Target: a density of 3.781 g/cm³ ± 0.008 g/cm³ for Cs2AgSbCl6 (Fm-3m). Runs with r2SCAN in VASP vary the biaxial strain in the (111) plane until the target is met. Runs are possible only at 0, +1.2, +2.4 and +3.6 %.

At 0 %, the first result is 3.846 g/cm³.

With the value too high, the search turns to +1.2 %, because stretching a crystal usually lowers its density. The run gives 3.803 g/cm³.

The change points the right way but falls short. We continue to +2.4 % and get 3.761 g/cm³.

The search ends without a match. The target of 3.781 g/cm³ lies between the results for +1.2 % and +2.4 %, two neighbouring settings, yet both miss by more than the tolerance. +2.4 % comes closest and gives 3.761 g/cm³. Linear interpolation puts the target at about +1.8 %.